**Screening crystals that contain chlorine for a given minimum direct gap**

Using GLLB-SC in GPAW, we calculate the minimum direct gap of 11 crystals that contain chlorine one by one until a value of 4.0 eV, within 0.2 eV, is found. The crystal structures had been relaxed with PBE before these calculations. The table below gives the known mean atomic mass for every candidate.

\begin{tabular}{lrr}
\hline
candidate & structure & mean atomic mass (u) \\
\hline
CsRbSnBr2Cl4 & I-4m2 & 70.97 \\
Cs3Sb2Cl9 & P321 & 68.66 \\
Cs2CdCl4 & I4/mmm & 74.29 \\
Ca2NCl & P-3m1 & 32.40 \\
BaSbCl & Cc & 98.18 \\
Bi4PClO4 & C2/m & 96.63 \\
CaClF & P6\_3/mmc & 31.51 \\
Sr2SCl2 & Ibam & 55.64 \\
K2PdCl6 & Fm-3m & 44.15 \\
Ag2BrCl & R-3m & 82.77 \\
Tl2SnCl6 & Fm-3m & 82.24 \\
\hline
\end{tabular}

Among crystals that contain chlorine, a higher mean atomic mass mostly goes with a smaller minimum direct gap, according to earlier results. The search uses this trend.

The first candidate is CaClF, with a calculated minimum direct gap of 9.9 eV. Being above the target, the result calls for a higher mean atomic mass. The next candidate, Ag2BrCl at 82.77 u, gives 2.0 eV. The linear estimate from the last two results places the target near a mean atomic mass of 69.79 u. The closest remaining candidate is Cs3Sb2Cl9, at 68.66 u, which yields 3.9 eV. This crystal meets the target, and no further candidates are examined.